Searching crystals of three elements for a chosen effective hole mass

We search 9 crystals of three elements for an effective hole mass of 0.50 mₑ, within 0.04 mₑ, calculating one candidate at a time with r2SCAN in VASP. From earlier calculations, each candidate has the following minimum direct gap:

\begin{tabular}{lrr}
\hline
candidate & structure & minimum direct gap (eV) \\
\hline
Mg2TaN3 & C2/m & 1.9 \\
LiInSe2 & Pna2\_1 & 2.2 \\
ZnCd5Te6 & P31m & 1.3 \\
Hf3Ge3N8 & P-6 & 2.0 \\
HfPdGe & half-Heusler & 1.8 \\
Al5In3P8 & P3m1 & 1.8 \\
YAlO3 & P6\_3/mmc & 4.7 \\
AlIn2As3 & Imm2 & 0.8 \\
Cs3AgGe4 & Pmmn & 1.5 \\
\hline
\end{tabular}

For crystals of three elements, earlier results link a larger minimum direct gap to a larger effective hole mass in most cases. We let this steer the search.

Our first choice, LiInSe2, yields 0.67 mₑ. Since the value lies above the target, we move to a smaller minimum direct gap and take HfPdGe, at 1.8 eV. It yields 0.40 mₑ. We fit a straight line to the last two results and read off a minimum direct gap of about 1.9 eV. Next is Mg2TaN3, whose minimum direct gap of 1.9 eV is closest. It gives 0.51 mₑ. This crystal meets the requirement, and we end the search.